This page records a search for the biaxial strain in the (11-20) plane at which the Debye temperature of MgAl2C2 (P-3m1) comes to 861.43 K, with a tolerance of 4.00 K. All runs use PBEsol in Quantum ESPRESSO 7.5. Only the settings -1.6, -0.8, 0, +0.8 and +1.6 % are available for runs.

A first calculation at 0 % yields 826.19 K. Too low, then, and with one run there is no telling which direction helps. A run at +1.6 % follows and yields 789.68 K.

A linear estimate from the last two runs gives about -1.54 %. The nearest setting we can use is -1.6 %, and it yields 861.06 K. This meets the target of 861.43 K within the tolerance, so no further runs are needed.